PBEsol calculations in GPAW, done one candidate at a time, are used to find which of 12 crystals of space group I4/mmm has a minimum optical phonon frequency within 9 cm⁻¹ of 39 cm⁻¹. The following table collects the volume per atom of the candidates, as obtained in earlier calculations.

```json
[
  {"candidate": "LaC2", "volume per atom (Å³)": 16.455},
  {"candidate": "AlRe2", "volume per atom (Å³)": 14.118},
  {"candidate": "ZrPb3", "volume per atom (Å³)": 25.881},
  {"candidate": "MgIn2", "volume per atom (Å³)": 23.282},
  {"candidate": "Al2Ru", "volume per atom (Å³)": 13.736},
  {"candidate": "TaGe2", "volume per atom (Å³)": 15.903},
  {"candidate": "In3Sn", "volume per atom (Å³)": 25.572},
  {"candidate": "CaCd2", "volume per atom (Å³)": 24.358},
  {"candidate": "Ti3VC4", "volume per atom (Å³)": 9.618},
  {"candidate": "LaAl4", "volume per atom (Å³)": 20.807},
  {"candidate": "LaNi2Ge2", "volume per atom (Å³)": 16.919},
  {"candidate": "WGe2", "volume per atom (Å³)": 14.931}
]
```

Among crystals of space group I4/mmm, a larger volume per atom has mostly gone with a lower minimum optical phonon frequency in earlier results. This guides which candidate to try next. The search begins with MgIn2, for which the minimum optical phonon frequency is 54 cm⁻¹. Since the result is above the target, the next candidate should have a larger volume per atom. We choose In3Sn (25.572 Å³), which gives 48 cm⁻¹. In3Sn meets the target with 48 cm⁻¹, after two runs.